Let's find a crystal among 13 crystals that contain bismuth whose longitudinal speed of sound is 3.936 km/s, within 0.050 km/s. We run CP2K with PBE+D3(BJ) on one candidate at a time. The table below gives the mean atomic mass of each candidate, which we know in advance.

| candidate | mean atomic mass (u) |
|---|---|
| KBiO3 (cubic perovskite) | 59.2 |
| Sr3BiAs (Pm-3m) | 109.4 |
| Al4BiSb3 (Pmm2) | 85.3 |
| Sr3BiN (Pm-3m) | 97.2 |
| RbBiO2 (R-3m) | 81.6 |
| Bi2TeO2 (I4/mmm) | 115.5 |
| Ga2In2Bi3As (R3m) | 133.9 |
| KBiO2 (R-3m) | 70.0 |
| CsBiO2 (R-3m) | 93.5 |
| Sr3BiP (Pm-3m) | 100.6 |
| AlInBi2 (P3m1) | 139.9 |
| InBi (zinc blende) | 161.9 |
| Bi2SeO2 (I4/mmm) | 105.8 |

For crystals that contain bismuth, earlier results suggest that a higher mean atomic mass mostly goes with a lower longitudinal speed of sound. That tells us which candidate to try.

Starting with Ga2In2Bi3As, the longitudinal speed of sound is 3.037 km/s. As the result falls short of the target, CsBiO2, with a lower mean atomic mass of 93.5 u, is calculated next and gives 3.935 km/s. This result is close enough to 3.936 km/s, which makes it the crystal we were after.